**Strain along [100] under uniaxial stress as a control on the uniaxial stress of MgZnO2 (Cm)**

Using PET-OMAD-S in UPET, we searched for the strain along [100] under uniaxial stress giving a uniaxial stress of 0.87 GPa for MgZnO2 (Cm), to within 0.20 GPa. The search was limited to the settings for which runs were possible, namely -1.5, -0.75, +0.75 and +1.5 %.

We started at +1.5 %, which gave 1.75 GPa. So far the value had been too high. As more stretching needs more tensile stress, the search continued at −0.75 %, where the result was −0.83 GPa.

Following a straight line through the previous two runs to about +0.73 %, we ran at the nearest setting, +0.75 %, and obtained 0.85 GPa. It was within the tolerance, so the search stopped there.